Screening crystals that contain tin by effective hole mass

We look for the crystal among 12 crystals that contain tin whose effective hole mass is 1.38 mₑ, within 0.07 mₑ, and calculate the effective hole mass of one candidate at a time with LDA in VASP.

For each candidate, earlier calculations already provide the band gap. The following table summarises these values.

| candidate | band gap (eV) |
|---|---|
| ZrTiSn2O6 (P4mm) | 0.8 |
| Ge5SnN8 (R-3m) | 1.5 |
| HfSi2SnO8 (Pmmm) | 2.0 |
| SnSiO4 (I-4m2) | 2.1 |
| Si3SnO8 (R3m) | 3.2 |
| SnTeO4 (Cmmm) | 0.6 |
| MgSn2I6 (P-31m) | 1.1 |
| La2SnPbO6 (R3) | 2.5 |
| MgCdSn2O6 (R3) | 1.8 |
| ZrSnO3 (cubic perovskite) | 1.7 |
| SiGe2SnO8 (C2/m) | 2.2 |
| BaZrSnPbO6 (Pmm2) | 3.2 |

The search draws on a trend among crystals that contain tin: in earlier results, those with a larger band gap mostly show a larger effective hole mass.

1. The first candidate is ZrSnO3, and its effective hole mass is 0.37 mₑ.
2. The result falls short of the target. We turn to a crystal with a larger band gap, La2SnPbO6 with 2.5 eV, and obtain 2.00 mₑ.
3. A straight line through the last two results puts the target at a band gap of about 2.2 eV. Of the candidates left, SiGe2SnO8 comes nearest with 2.2 eV, and it gives 1.31 mₑ.

The search therefore ends with this crystal, after three runs.